The question here is at which share of Te replaced by Se the density of CdTe (zinc blende) reaches 5.752 g/cm³, within 0.007 g/cm³. Calculations with BLYP+D3(BJ)+SOC in the unnamed plane-wave code are used to answer it. Within this work, runs are possible at 0, 25, 50, 75 and 100 % and at no other settings.

Starting at 100 %, the calculation gives 5.564 g/cm³.
Because the opening run already used the outermost setting and came out too low, the search could move in one direction only. The next run used 50 %, with the result 5.694 g/cm³.
A straight line through the last two runs reaches the target at about 28 %. The nearest available setting is 25 %, and it gives 5.739 g/cm³.
Still short of the target after a step in the right direction, the search goes on to 0 %. The result is 5.773 g/cm³.
The search ends without a match. Between 0 % and 25 %, which are neighbours among the available settings, the result passes the target of 5.752 g/cm³, yet both values stay outside the tolerance. Of the two, 25 % comes closest, at 5.739 g/cm³, and linear interpolation places the target near 15 %.

The complete set of runs, arranged in the order in which they were made, is given in the table that follows.

\begin{tabular}{lr}
\hline
share replaced (\%) & density (g/cm³) \\
\hline
100 & 5.564 \\
50 & 5.694 \\
25 & 5.739 \\
0 & 5.773 \\
\hline
\end{tabular}